Which of 12 crystals that contain indium has a formation energy of −0.9937 eV/atom, within 0.1000 eV/atom? To find out, we calculate the formation energy with PBE in VASP for one candidate after another.

Earlier calculations give the mean nearest-neighbour distance for every candidate, as shown in the following table.

| candidate | mean nearest-neighbour distance (Å) |
|---|---|
| InAuPtSn (F-43m) | 2.976 |
| Sc3GaInN5 (Cm) | 2.210 |
| ScInSe3 (Cm) | 2.650 |
| In4GeO8 (C2/m) | 2.030 |
| ScAl2InN4 (P2/m) | 2.125 |
| Li3Mg2In2Ni (P-4m2) | 2.781 |
| InCuAu (Imma) | 2.758 |
| GaIn3Bi4 (P-43m) | 2.876 |
| CsInPb2F6 (R3) | 2.491 |
| Ba3SrTa2In2O12 (I4mm) | 2.193 |
| GdYIn2O6 (Cm) | 2.166 |
| InAlN2 (R3m) | 1.965 |

Among crystals that contain indium, a larger mean nearest-neighbour distance has mostly gone with a higher formation energy in earlier results. We use this to pick the next candidate.

The search begins with InAuPtSn, and the result is −0.1368 eV/atom.

The value is too high, which points to a smaller mean nearest-neighbour distance. The next choice, InCuAu at 2.758 Å, yields −0.0592 eV/atom.

Contrary to the rule of thumb, InCuAu takes us further from the target. The mean nearest-neighbour distance clearly does not decide everything, and we carry on. Since the result exceeds the target, the next choice is CsInPb2F6, whose mean nearest-neighbour distance of 2.491 Å is smaller. It yields −2.2963 eV/atom.

The last two results, joined by a straight line, suggest a mean nearest-neighbour distance of about 2.646 Å. Among those left, ScInSe3 (2.650 Å) is closest. The result is −1.0393 eV/atom.

This is the crystal we were looking for, and the search ends here.